### Finding a crystal with a set volume per atom among crystals that contain indium

This section searches 11 crystals that contain indium for a volume per atom of 17.9 Å³, within 0.3 Å³. Each candidate is calculated in turn with RPBE in GPAW.

The candidates and their known mean atomic mass are listed below.

| candidate | mean atomic mass (u) |
|---|---|
| AlIn3N4 (P-43m) | 53.4 |
| InAgO (half-Heusler) | 79.6 |
| In2SbAs (P-4m2) | 106.6 |
| Al3InO6 (R3) | 29.2 |
| InAlN2 (R-3m) | 42.5 |
| Ga2InN3 (Imm2) | 49.4 |
| YInN2 (R-3m) | 57.9 |
| AlInCu2O4 (P-3m1) | 41.6 |
| In2Ge2O7 (Fd-3m) | 44.3 |
| InAuPd3Sn (P3m1) | 125.0 |
| In2O3 (R-3c) | 55.5 |

Among crystals that contain indium, a higher mean atomic mass mostly goes with a larger volume per atom. The search uses this to pick candidates.

A first calculation for InAlN2 yields a volume per atom of 10.9 Å³. Too low a value calls for a higher mean atomic mass. The next candidate is InAgO, at 79.6 u. The result is 18.0 Å³. The target of 17.9 Å³ is reached within the tolerance. This crystal is the answer, found after two runs.